This search targets a volume per atom of 10.079 Å³ (within 0.020 Å³) for HfB2 (P6/mmm) by varying the share of Hf replaced by Zr. All runs use PET-OMAD-S in UPET 0.3.1. I could only run calculations at 0, 33.3, 66.7 and 100 %, so the answer is restricted to these settings.

At 0 %, the first calculation yields 9.757 Å³. My first result, obtained at one limit of the settings, was below the target. With only one direction left to explore, I ran 66.7 % next and obtained 9.970 Å³. The change was in the right direction yet too small. I move further, to 100 %, and obtain 10.077 Å³. This matches the target of 10.079 Å³ within the tolerance, so I stopped the search after three runs.